The search covers 9 crystals of space group C2/m. For each candidate, VASP 6.6.1 calculates the minimum direct gap with MS2. The target is 4.4 eV, with a tolerance of 0.1 eV. The calculations start from structures that had already been relaxed with PBEsol. The following table lists the mean atomic mass of the candidates, which is already known.

| candidate | mean atomic mass (u) |
|---|---|
| Sc2O3 | 27.58 |
| In2Si2O7 | 36.16 |
| TaNO | 70.32 |
| Al4RuOs | 66.54 |
| Ba2LaAg5Te6 | 122.75 |
| HfTi3O8 | 37.51 |
| Ba2LaAg5S6 | 81.81 |
| ScInCu2O4 | 43.86 |
| Hf3GeO8 | 61.34 |

Earlier results cover crystals of space group C2/m. They show that a higher mean atomic mass mostly comes with a smaller minimum direct gap. The workflow uses this to pick candidates. The first calculation is for TaNO. The minimum direct gap is 2.6 eV. The value is too low. Sc2O3 is calculated next, because its mean atomic mass of 27.58 u is lower. The result is 4.4 eV. The target of 4.4 eV is met by this crystal. The search stops after two runs.